Search over strain along [001] under uniaxial stress for a target band gap of AlGa2SbAs2 (Cm)

The aim was to find the strain along [001] under uniaxial stress at which the band gap of AlGa2SbAs2 (Cm) reached 0.440 eV, within 0.005 eV. Each run was a PBE calculation in Quantum ESPRESSO. No runs were possible at settings other than -2.25, -1.5, -0.75 and 0 %.

The first run, at 0 %, gave 0.333 eV. The value from the first run, made at the edge of the available settings, was too low. This left settings on one side only. -0.75 % came next and gave 0.371 eV.

A linear estimate from the last two runs put the target at about -2.11 %, so the next run was at -2.25 %, the closest setting available. It gave 0.439 eV. That value was close enough to 0.440 eV, and the search stopped there, having taken three runs.